### Which strain along [010] under uniaxial stress brings NaCO2 (P2_1/c) to the target uniaxial stress?

This part looks for the strain along [010] under uniaxial stress that gives NaCO2 (P2_1/c) a uniaxial stress of -0.4 GPa, within 0.1 GPa. All runs use PBEsol in VASP. Calculations are only available at the following settings: -1, -0.5, +0.5 and +1 %.

At +0.5 %, the first run gives 0.4 GPa.
With the value too high at this point, the physics helps: more stretching needs more tensile stress. Following that, the next setting is -1 %, which gave -0.8 GPa.
A straight line through the last two runs reaches the target at about -0.50 %. The nearest available setting is -0.5 %, which gives -0.4 GPa.
With that, the result is within the tolerance and the search is done.